The task is to find which of 8 crystals of space group Fmm2 has an effective electron mass of 0.365 mₑ, within 0.010 mₑ. The effective electron mass is calculated for one candidate at a time with PBE in the unnamed code. The table below lists the band gap of every candidate, as known from earlier calculations.

| candidate | band gap (eV) |
|---|---|
| Na3PSe2S2 | 1.6 |
| Cs2HgPdI5Cl | 1.1 |
| Cs2SnI3Cl3 | 0.8 |
| Cs2SnI3Br2Cl | 0.7 |
| K3PSe2S2 | 2.1 |
| Zn3CdTe2Se2 | 0.7 |
| Rb2SnBr3Cl3 | 1.7 |
| Li3PSe2S2 | 1.8 |

In earlier results for crystals of space group Fmm2, the effective electron mass has mostly been larger where the band gap is larger, so the band gap serves as a guide for picking candidates.

Our first calculation, for Na3PSe2S2, gives an effective electron mass of 0.653 mₑ. That is too high, so the next candidate has a smaller band gap: Cs2SnI3Cl3, with 0.8 eV. It gives 0.428 mₑ. Since the value is too high, we pick Cs2SnI3Br2Cl, whose band gap is smaller at 0.7 eV. The calculation gives 0.362 mₑ. Its result is within the tolerance, so the search stops here with this crystal as the answer.